### Selecting one of the crystals of space group P3m1 by its longitudinal speed of sound

Which of 9 crystals of space group P3m1 has a longitudinal speed of sound of 6.3 km/s, within 0.1 km/s? The longitudinal speed of sound is calculated for one candidate at a time, with HSE06 in VASP.

The mean atomic mass is already available for each candidate. It is shown in the table.

| candidate | mean atomic mass (u) |
|---|---|
| Cd2SeS | 84 |
| YBiO3 | 69 |
| MgZnS2 | 38 |
| AlAgS2 | 50 |
| AgGaS2 | 60 |
| SrMg2AsP | 48 |
| MgZnO2 | 30 |
| GaInP2 | 62 |
| CaMg2AsP | 39 |

Earlier results for crystals of space group P3m1 suggest a rule. A higher mean atomic mass mostly comes with a lower longitudinal speed of sound. Candidates were chosen with this in mind.

The first candidate is YBiO3. Its longitudinal speed of sound is 4.7 km/s.

This is too low. A crystal with a lower mean atomic mass is next. This is CaMg2AsP, with a mean atomic mass of 39 u. It gives 6.3 km/s.

This is the crystal that was looked for. No further crystals were checked.